Search for a specified band gap in crystals that contain calcium

This section identifies which of 9 crystals that contain calcium reaches a band gap of 2.96 eV to within 0.10 eV. Each candidate is calculated in turn with PBE in Quantum ESPRESSO 7.5. The calculations start from structures previously relaxed with PBEsol. Below, each candidate is listed with its known mean atomic mass.

| candidate | mean atomic mass (u) |
|---|---|
| CaCdGe (P-62m) | 75.0 |
| CaSb2 (Cmcm) | 94.5 |
| Ca3MgCdO5 (Imm2) | 33.7 |
| CaTi2PbO6 (R3m) | 43.9 |
| CaCdSnH2 (P3m1) | 54.6 |
| CaPb2Bi2 (P-3m1) | 174.5 |
| CaTe (P6_3/mmc) | 83.8 |
| CaH2 (Pnma) | 14.0 |
| BaCaTi2O6 (Pmm2) | 36.9 |

Among crystals that contain calcium, a higher mean atomic mass mostly goes with a smaller band gap, according to earlier results. The search uses this trend. We start with BaCaTi2O6, which gives 2.18 eV. This is below the target, so a crystal with a lower mean atomic mass is next: CaH2, with 14.0 u. It gives 2.99 eV. The search is thus complete after two runs, with this crystal as the result.